This brief records a search among 10 selenium-doped crystals that contain sulfur for a substitution energy of -0.4 eV (tolerance 0.1 eV). Each candidate is calculated in turn with the unnamed code at the PBE level.

Earlier calculations provide the change in volume per atom for every candidate, as given in the following table.

| candidate | crystal structure | defect | change in volume (%) |
|---|---|---|---|
| Pb3TeS2 | P-3m1 | Se-doped, cell of 24 atoms | -1.312 |
| PbS | rock salt | Se-doped, cell of 32 atoms | 0.676 |
| CuAsS | Pnma | Se-doped, cell of 24 atoms | 1.361 |
| TaSnS2 | P6_3/mmc | Se-doped, cell of 32 atoms | 0.739 |
| MgZn2Cd2S5 | R3m | Se-doped, cell of 40 atoms | 0.764 |
| CdS | P6_3mc | Se-doped, cell of 48 atoms | 0.557 |
| LaMo6S8 | R-3 | Se-doped, cell of 30 atoms | 0.920 |
| Hg3S2Cl2 | I2_13 | Se-doped, cell of 28 atoms | 0.706 |
| MnCd2S3 | P3m1 | Se-doped, cell of 24 atoms | 1.133 |
| ZnS | R3m | Se-doped, cell of 40 atoms | 0.794 |

Among selenium-doped crystals that contain sulfur, a larger change in volume per atom has in earlier results mostly gone together with a higher substitution energy. The search makes use of this tendency. Se-doped MnCd2S3 is calculated first. Its substitution energy is 0.2 eV. The value lies above the target. Moving to a smaller change in volume per atom, the next choice is Se-doped Pb3TeS2 (change in volume per atom: -1.312 %), with the result -0.3 eV. This candidate satisfies the target within the tolerance, which completes the search after two runs.